Problem: 14 crystals that contain hafnium are candidates for a mean nearest-neighbour distance of 2.50 Å, within 0.03 Å. We calculate them one by one with PBEsol in VASP 6.6.1.

The table below lists the mean atomic mass of each candidate, known in advance.

\begin{tabular}{lr}
\hline
candidate & mean atomic mass (u) \\
\hline
HfSn2Pb3O9 (P4/mmm) & 78.77 \\
ZrHfZn2O6 (R3) & 49.65 \\
Zr2HfTiN4 (P2/m) & 58.10 \\
Hf2SiGeO8 (P2/c) & 48.81 \\
BaHfSi3O9 (P-6c2) & 38.86 \\
Hf3Ru3BiAs2 (P3) & 133.06 \\
Hf2SiSnO8 (Cmm2) & 52.65 \\
HfTaSi2 (Pmmn) & 103.90 \\
HfAl2Cu2SnO8 (Imm2) & 43.30 \\
ZrHf2CN2 (I4/mmm) & 81.37 \\
HfGaP2F (P-6m2) & 65.83 \\
ZrHf2PdSi4 (Pm) & 83.37 \\
Ca3Hf3Pb2C2 (P-4m2) & 109.41 \\
Zr3HfNbC3N2 (Imm2) & 60.91 \\
\hline
\end{tabular}

Earlier results for crystals that contain hafnium show mean atomic mass and mean nearest-neighbour distance mostly rising together: a higher mean atomic mass, a larger mean nearest-neighbour distance. The next candidate is chosen accordingly. The search begins with Hf2SiSnO8, giving 1.91 Å. Too low, so the next pick has a higher mean atomic mass: Ca3Hf3Pb2C2, 109.41 u, giving 2.49 Å. Ca3Hf3Pb2C2 gives 2.49 Å, close enough to 2.50 Å. Two runs were needed.